Calculations with rVV10 in Quantum ESPRESSO, made one candidate at a time, are used to find which of 9 crystals that contain chlorine reaches a band gap of 3.004 eV, within 0.100 eV. Earlier calculations already give the formation energy of each candidate, as the table below shows.

| candidate | structure | formation energy (eV/atom) |
|---|---|---|
| MgCl2 | CdI2 type | -2.10 |
| Sn4NClF4 | Cm | -1.56 |
| Ga2NCl | P3m1 | -0.43 |
| HgH4C3NCl2 | P-1 | -0.31 |
| C4S3Cl4 | P-1 | -0.06 |
| Al2NCl | P3m1 | -0.83 |
| CdCl2 | R-3m | -1.28 |
| In2NCl | P3m1 | -0.21 |
| Pb4NClF4 | Cm | -1.50 |

Looking at earlier results for crystals that contain chlorine, a higher formation energy generally comes with a smaller band gap. This trend, limited to crystals that contain chlorine, shapes the search.

1. The first candidate is MgCl2, with a band gap of 5.113 eV.
2. That is too high, so the next candidate should have a higher formation energy: CdCl2, with -1.28 eV/atom. It gives 3.019 eV.

This is the crystal being sought, so the search ends here.